The question for Se (P3_221) is at which strain along [11-20] under uniaxial stress its volume per atom reaches 24.073 Å³, within 0.030 Å³. We answer it with PBE+D3(BJ) calculations in Quantum ESPRESSO. It is worth keeping in mind that the runs are limited to a fixed set of settings, namely -1.6, -0.8, 0, +0.8 and +1.6 %.

At 0 %, the starting point, the result is 24.236 Å³. Our current result is too high. We know from physics that stretching a crystal usually gives it more volume. This points to -1.6 % as the next setting, and the calculation gives 24.023 Å³. The runs at -1.6 % and 0 % fall on either side of the target, so we try -0.8 % between them. This yields 24.149 Å³. No setting meets the tolerance. The target of 24.073 Å³ falls between the results for the neighbouring settings -1.6 % and -0.8 %, and there is no setting between these two to try. Of the two, -1.6 % comes closer, giving 24.023 Å³. Interpolating linearly, we would expect the target near -1.28 %.